At what pressure does the lattice parameter c of In2Ag2Si (Cm) come to 6.4603 Å, within 0.0100 Å? This is answered by calculations with PET-MAD-S 1.6, carried out in UPET. Calculations exist at 0, 4, 8 and 16 GPa. Settings in between were not run.

At 8 GPa, the first calculation gives 6.5953 Å. At this point the value is too high. The search continues on the side given by the fact that pressure usually shortens the lattice parameters, which leads to 16 GPa and a result of 6.4580 Å. The result is within the tolerance, so the search stops here.